Screening crystals of space group P-3m1 by Debye temperature

The search is among 10 crystals of space group P-3m1. The target is a Debye temperature of 427 K, within 20 K. Calculations are made singly, with PET-MAD-S 1.6 in UPET 0.3.1. The mean nearest-neighbour distance of each candidate is known from earlier calculations. The values are listed below.

| candidate | mean nearest-neighbour distance (Å) |
|---|---|
| Ti4AlInN2 | 2.290 |
| Ca2NF | 2.439 |
| Al2W4CN | 2.310 |
| AlGaRh2 | 2.576 |
| SrHfBr2 | 2.961 |
| Hf6CN5 | 2.263 |
| KTlBr2 | 3.318 |
| ScAg3Bi2Se6 | 2.859 |
| Zr6CN5 | 2.298 |
| CaPb2P2 | 2.806 |

Among crystals of space group P-3m1, a larger mean nearest-neighbour distance has mostly been found together with a lower Debye temperature. The choice of candidates is guided by this. The search begins with Zr6CN5. It gives 636 K. Too high a value is found. Next comes CaPb2P2, whose mean nearest-neighbour distance is larger, at 2.806 Å. The result is 165 K. From a straight line through the last two results, about 2.523 Å is expected for the mean nearest-neighbour distance. AlGaRh2 is nearest among those left, with 2.576 Å. It gives 423 K. The target of 427 K is met by this crystal. The search stops here.